Ti3NbO8 (P2/m) and biaxial strain in the (100) plane: a step-by-step search for a wanted strain normal to the plane

Our question is at what biaxial strain in the (100) plane the strain normal to the plane of Ti3NbO8 (P2/m) reaches -1.979 %, allowing a tolerance of 0.400 %. To answer it, we run calculations with PBE in VASP. Only -3, -1.5, +1.5 and +3 % are available as settings for the runs, and any answer must be chosen from among them.

Our first calculation, at -1.5 %, yields 1.810 %.

Because the current value is too high, we need to push it the other way. Here a basic physical fact helps: a crystal that is stretched in a plane usually gets thinner across it. Following it, we choose +1.5 % and obtain -1.791 %.

The result lies within the tolerance, which means the search is finished. Reaching -1.979 % took two runs.